We need the biaxial strain in the (0001) plane that brings the volume per atom of Al6GaSbAs6 (R3m) to 23.453 Å³, within 0.030 Å³. Runs are made with PET-OMat-S+D3(BJ) in UPET. We can run at -1.5, -1, -0.5 and 0 % and at no other setting.

We begin at 0 % and get 23.631 Å³. The last result was too high. The next step follows because stretching a crystal usually gives it more volume. It is -0.5 %, which gives 23.454 Å³. This is within the tolerance. The search ends after two runs.